**Which of the crystals of space group C2/m has the wanted effective hole mass**

This entry searches 8 crystals of space group C2/m for an effective hole mass of 1.337 mₑ, within 0.040 mₑ. Each candidate is calculated in turn with LDA in Quantum ESPRESSO. The crystal structures had been relaxed with PBEsol before these calculations. The band gaps of the candidates come from earlier calculations. They are as follows.

| candidate | band gap (eV) |
|---|---|
| Sc2AlN3 | 0.30 |
| Li3AlGa2O6 | 4.48 |
| Ca6AsP2I3 | 1.41 |
| Ba2LaNbO6 | 3.09 |
| NaIn2AgS4 | 0.72 |
| YSc2Al3N6 | 0.86 |
| Ca6As2PI3 | 1.37 |
| Pb5Te4S | 0.45 |

The choice is guided by earlier results for crystals of space group C2/m. In these, a larger band gap mostly comes with a larger effective hole mass.

First candidate: Ca6As2PI3, with an effective hole mass of 0.569 mₑ.

The result is below the target. The next candidate should have a larger band gap. Li3AlGa2O6, at 4.48 eV, gives 1.595 mₑ.

Above the target. The search turns to Ba2LaNbO6, whose band gap is 3.09 eV, a smaller value. Its result is 1.509 mₑ.

Too high. Ca6AsP2I3 is chosen next for its smaller band gap of 1.41 eV. The result is 0.601 mₑ.

This search ends with no crystal found. It used four runs. The wanted band gap is expected between 1.41 eV and 3.09 eV, based on the results and the search rule. The candidates not yet computed all fall outside that range. The best result is 1.509 mₑ, obtained for Ba2LaNbO6.